For CdTe (zinc blende), the aim is a density of 5.867 g/cm³, within 0.008 g/cm³, and the biaxial strain in the (110) plane needed for it is sought through calculations with Stillinger-Weber in LAMMPS. Runs could be performed at -1, -0.5, 0, +0.5 and +1 % and at no other settings.

The search begins at 0 %, which gives 5.788 g/cm³. Here the value was too low, and stretching a crystal usually lowers its density. The next setting chosen on that basis was -1 %, giving 5.863 g/cm³. That result is within the tolerance, and no further runs were needed.